### Target maximum atomic spin moment of LaNi5 (P6/mmm): scan in share of Ni replaced by Zn

Calculations with VASP 6.6.1 at the PBEsol level are used to find the share of Ni replaced by Zn at which LaNi5 (P6/mmm) has a maximum atomic spin moment of 0.252 μB ± 0.005 μB. Runs exist for 0, 3.33, 6.67 and 10 % only. Other settings are not covered.

A first calculation at 10 % gives 0.171 μB. Result of the first run, at an extreme setting: too low. Settings on one side are therefore excluded, and 6.67 % is run next. It gives 0.242 μB. The value moved toward the target but did not reach it, so 0 % is tried next. It gives 0.315 μB. The target lies between the results at 0 % and 6.67 %. The next run, at 3.33 %, gives 0.265 μB. The search ends without a match. The target 0.252 μB lies between the results for the adjacent settings 3.33 % and 6.67 %, and both are outside the tolerance. 6.67 % comes closest (0.242 μB). A straight line between the two results gives about 5.2 %.

All runs, in chronological order:

\begin{tabular}{lr}
\hline
share replaced (\%) & max. spin moment of an atom (μB) \\
\hline
10 & 0.171 \\
6.67 & 0.242 \\
0 & 0.315 \\
3.33 & 0.265 \\
\hline
\end{tabular}